The aim is to find which of 13 crystals of three elements has a volume per atom of 17.131 Å³, within 0.600 Å³. The volume per atom is calculated with PBEsol in VASP, one candidate at a time. Each candidate's mean atomic mass, which is already available, is given in the table below.

```
candidate  structure  mean atomic mass (u)
Sn2Pb3S5        C2/m                101.93
Si4GeSn       C222_1                 50.61
CaCu2O2     I4_1/amd                 39.83
La2Ni2I        P-6m2                104.42
Cd6SeS5        P-4m2                 76.14
ZrHf3O8         P2_1                 62.89
NiIr3Si4          Pm                 93.46
Al3InN4       P6_3mc                 31.47
VWN2          Pmn2_1                 65.70
CuAgCl2       P4/mmm                 60.58
ZnSnO2          Pmmn                 54.02
MgZnO2            Pc                 30.42
YGaAs2         P-4m2                 77.12
```

The search is guided by a trend seen in earlier results for crystals of three elements, where a higher mean atomic mass mostly comes with a larger volume per atom.

The first candidate is Si4GeSn, and its volume per atom comes out as 22.530 Å³. The value is above the target. The next candidate therefore has a lower mean atomic mass: MgZnO2, at 30.42 u, gives 11.851 Å³. A straight line through the last two results puts the target at a mean atomic mass of about 40.40 u. Of the candidates left, CaCu2O2 (39.83 u) comes nearest, and it gave 12.872 Å³. After three runs, the search ends without a match. The results so far, taken together with the rule that guided the search, indicate that the wanted crystal should have a mean atomic mass between 39.83 u and 50.61 u. None of the untried candidates falls in that range, however. The closest result was that of CaCu2O2, at 12.872 Å³.